Using HSE06 in VASP, I searched for the biaxial strain in the (010) plane at which the minimum direct gap of Li3PO4 (Pnma) equals 7.697 eV, within a tolerance of 0.020 eV. The crystal structures had been relaxed beforehand with r2SCAN. Only the settings 0, +1, +2 and +3 % can be run, and no values in between.

The calculation at 0 %, the first of the series, gave 7.894 eV.

With the extreme setting of the first run giving too high a result, every remaining candidate lay on a single side of it. Of these, +1 % was tried next, and the calculation returned 7.795 eV.

A linear estimate from the last two runs places the target at about +2.0 %. I ran the nearest available setting, +2 %, and obtained 7.692 eV.

As this is within the tolerance, no further runs were needed. The search took three runs in total.